Among 12 crystals that contain germanium, a crystal with a bulk modulus of 165 GPa, within 6 GPa, is sought. Candidates are calculated one after the other with PET-MAD-S 1.6 in UPET 0.3.1.

Below, the candidates are listed together with their volume per atom, known from earlier calculations.

| candidate | structure | volume per atom (Å³) |
|---|---|---|
| Ta3SiGe4 | P-43m | 24.04 |
| Si4GeSn3 | P2 | 25.57 |
| NbWSi2Ge2 | P4mm | 14.72 |
| GeSn4C3 | Amm2 | 18.91 |
| Ge3Sn2C | Imm2 | 22.09 |
| GeSnO4 | Cmmm | 10.68 |
| Si3GeC2 | Cm | 13.07 |
| VMoGe4 | P2_1/m | 15.32 |
| SiGe5N8 | I-4 | 10.93 |
| ZrTi3Si4Ge4 | C2 | 15.56 |
| Ge7SnPb4 | Cm | 29.98 |
| NbRuGe | P-6m2 | 15.44 |

Among crystals that contain germanium, a larger volume per atom has mostly been found together with a lower bulk modulus in earlier results. The choice of the next candidate is guided by this.

A first calculation was made for GeSn4C3, giving 94 GPa.

Since the result was too low, SiGe5N8 was chosen next for its smaller volume per atom of 10.93 Å³. A value of 220 GPa was obtained.

From a straight line through the last two points, the target is expected at a volume per atom of about 14.41 Å³. The run was made for NbWSi2Ge2, whose volume per atom of 14.72 Å³ is closest, giving 166 GPa.

With this result, the crystal sought is identified, and the search is stopped.